The aim is to find, among 11 crystals of space group R3c that contain oxygen, one with a density of 5.919 g/cm³, within 0.100 g/cm³. Candidates are calculated one after the other with PBE in CP2K.

The mean atomic mass of every candidate is already known and is listed below.

| candidate | mean atomic mass (u) |
|---|---|
| AlBiO3 | 57 |
| HfCdO3 | 68 |
| LiTaO3 | 47 |
| ScInO3 | 42 |
| ScAlO3 | 24 |
| ScGaO3 | 33 |
| MnSnO3 | 44 |
| LuAlO3 | 50 |
| AlInO3 | 38 |
| ScBiO3 | 60 |
| AlGaO3 | 29 |

The choice of the next candidate follows a trend from earlier results for crystals of space group R3c that contain oxygen: where the mean atomic mass is higher, the density is mostly higher as well.

1. The calculation for AlGaO3 comes first and yields 5.101 g/cm³.
2. Too low. A crystal with a higher mean atomic mass is chosen, AlInO3 (38 u), and gives 5.951 g/cm³.

The search ends with this crystal.